Among 10 crystals that contain nitrogen, I looked for one with a density of 8.7 g/cm³ within 0.3 g/cm³, calculating the density with r2SCAN in the unnamed code for one candidate at a time.

The table below gives the known mean atomic mass of every candidate.

| candidate | structure | mean atomic mass (u) |
|---|---|---|
| TiTaN2 | R-3m | 64 |
| Ga3InN4 | Cm | 48 |
| Ga4In8Sb10PN | P3m1 | 103 |
| HfTiVN3 | I4mm | 53 |
| Ta3VCN3 | P3m1 | 81 |
| NbVN2 | Imm2 | 43 |
| Hf4CN2 | I4/mmm | 108 |
| W6MoN7 | P-6m2 | 93 |
| Si4GeSnN8 | Pm | 30 |
| YSc4InN6 | Cm | 39 |

For crystals that contain nitrogen, previous results indicate that the density is mostly higher when the mean atomic mass is higher. This guided my selection.

I started the search with W6MoN7, whose density came out as 15.1 g/cm³. With the result too high, I selected Ga3InN4, which has a lower mean atomic mass of 48 u. It yielded 6.4 g/cm³. A linear estimate from the last two results places the target near a mean atomic mass of 60 u. The nearest remaining candidate is TiTaN2, with 64 u, which gave 10.6 g/cm³. Drawing a straight line through the two most recent points, I expect the target at a mean atomic mass of roughly 57 u. I therefore calculated HfTiVN3, whose mean atomic mass of 53 u is the closest left, and obtained 8.7 g/cm³. This crystal is therefore the one I was looking for.